Which share of Br replaced by Cl gives CsPbBr3 (cubic perovskite) a density of 4.72 g/cm³, to within 0.02 g/cm³? Runs with PBEsol in GPAW settle the question. You can run the calculation only at 0, 16.7, 50, 83.3 and 100 %.

The first run, at 50 %, gives 4.51 g/cm³.
The value is below the target. A single run gives no direction, so you try 0 % next and get 4.77 g/cm³.
Drawing a straight line through the last two results puts the target near 10 %. The run at 16.7 %, the nearest setting, gives 4.69 g/cm³.
The target of 4.72 g/cm³ lies between the results for 0 % and 16.7 %, which are neighbours among the available settings. Neither result falls within the tolerance, so the search ends without a match. The closest is 16.7 % with 4.69 g/cm³, and linear interpolation puts the target at about 10 %.

The following table gathers the runs described above, in the order in which they ran.

| share replaced (%) | density (g/cm³) |
|---|---|
| 50 | 4.51 |
| 0 | 4.77 |
| 16.7 | 4.69 |